The task is to find, among 11 crystals that contain aluminium, one whose band gap is 1.25 eV to within 0.10 eV. Each candidate is calculated separately with PBE+D3(BJ) in GPAW 26.7.0. All crystal structures had first been relaxed with PBE, and the calculations start from these.

Each candidate's mean atomic mass is already available, as the table shows.

| candidate | structure | mean atomic mass (u) |
|---|---|---|
| AlGa2InSb4 | Cm | 96.04 |
| Al2Ga3InN6 | Cm | 38.50 |
| ZnAl4CdO8 | F-43m | 29.55 |
| LaAlO3 | cubic perovskite | 42.78 |
| AlGaS3 | R-3 | 38.58 |
| AlGa3PN3 | P3m1 | 38.64 |
| Al2GaAs3 | Cmc2_1 | 58.08 |
| Sr2Al3InS8 | Pm | 44.82 |
| AlGa2InO6 | Cm | 37.72 |
| Al3InSb4 | Pmm2 | 85.35 |
| AlInS3 | R3c | 47.60 |

Earlier results for crystals that contain aluminium show that those with a higher mean atomic mass mostly have a smaller band gap. This guides the choice.

The first candidate is Sr2Al3InS8, with a band gap of 3.04 eV. The result is above the target. We therefore turn to a crystal with a higher mean atomic mass, namely Al3InSb4 (85.35 u), and obtain 0.72 eV. The result is below the target. We therefore turn to a crystal with a lower mean atomic mass, namely Al2GaAs3 (58.08 u), and obtain 1.26 eV. This crystal meets the target of 1.25 eV within the tolerance, so it is the one we wanted.